The target was a formation energy of -1.750 eV/atom, within 0.080 eV/atom. The candidates were 10 crystals of four elements. I calculated one at a time, with PBE in SIESTA.

From earlier calculations, the candidates have the following volumes per atom.

```
candidate,structure,volume per atom (Å³)
CuAgIrRu,P3m1,14.649
ScAl2InN4,Pm,12.847
AlAuMo2O8,P2,11.517
ScAl2GaN4,P-42m,11.962
ZrTi2MoGe4,C2/m,18.221
Ti6TaNbSi8,Cmmm,15.097
ZnAg2PbS4,I-42m,24.946
Sr3HfSn2O9,P4/mmm,14.220
MgIn2SbP,P6_3mc,27.358
Ba2FeSnO6,P4/mmm,13.793
```

Earlier results help here. For crystals of four elements, those with a larger volume per atom mostly show a higher formation energy. So the volume per atom guides the search.

1. First up was ZrTi2MoGe4. The result was -0.304 eV/atom.
2. The value was too high, so the next candidate needed a smaller volume per atom. AlAuMo2O8 has 11.517 Å³. Its result was -1.782 eV/atom.

This one fits, so I stopped here.